Which biaxial strain in the (0001) plane brings the mean nearest-neighbour distance of W4SeS7 (P3m1) to 2.424 Å, within 0.001 Å? PBE+D3(BJ) calculations in GPAW are made at several settings to find out. Runs are available only at 0, +0.8, +1.6 and +2.4 %.

The first run, at 0 %, gives 2.419 Å.

So far the value was too low. The next setting, +1.6 %, lies on the side indicated by the fact that stretching a crystal usually moves its atoms apart. Its result was 2.429 Å.

By a straight line through the two latest values, the target lies at about +0.80 %. At +0.8 %, the nearest setting, the result is 2.424 Å.

This meets the target of 2.424 Å within the tolerance, and the search stops after three runs.